Among 10 crystals of space group P-3m1, we want one with a maximum zone-centre phonon frequency without LO shift of 342.28 cm⁻¹, give or take 10.00 cm⁻¹. The calculations use r2SCAN in VASP 6.6.1 and treat one candidate per run. The following table gives the known mean atomic mass of each candidate.

\begin{tabular}{lr}
\hline
candidate & mean atomic mass (u) \\
\hline
CaCd2As2 & 83 \\
Sc3C2I & 48 \\
GaAlAs2 & 62 \\
CaCd2P2 & 65 \\
Si5Ge & 36 \\
CaCd2Sb2 & 102 \\
CaAl2Si2 & 30 \\
Mg3P2 & 27 \\
CaMg2As2 & 48 \\
KIrS2 & 74 \\
\hline
\end{tabular}

In earlier results for crystals of space group P-3m1, the maximum zone-centre phonon frequency without LO shift has mostly been lower where the mean atomic mass is higher, so the mean atomic mass serves as a guide for picking candidates.

The search begins with CaCd2Sb2, whose maximum zone-centre phonon frequency without LO shift is 166.57 cm⁻¹. The result is below the target. We move to a crystal with a lower mean atomic mass, KIrS2 at 74 u, and obtain 347.22 cm⁻¹. This crystal therefore meets the target of 342.28 cm⁻¹, and the search is complete after two runs.